Minimum direct gap of Ge2SiN4 (Cc) as a function of pressure

Calculations with HSE06@PBE in GPAW locate the pressure that brings the minimum direct gap of Ge2SiN4 (Cc) to 4.615 eV, within 0.040 eV. The crystal structures were relaxed beforehand with PBEsol. The computed data cover only the settings 0, 4, 8 and 16 GPa.

A first calculation at 4 GPa yields 4.439 eV. The value is too low, and one run does not show which way to go, so 16 GPa is tried next: 4.951 eV. By a straight line through the two latest runs, the target lies at about 8.1 GPa, so 8 GPa is next, giving 4.627 eV. The target of 4.615 eV is thus met within the tolerance.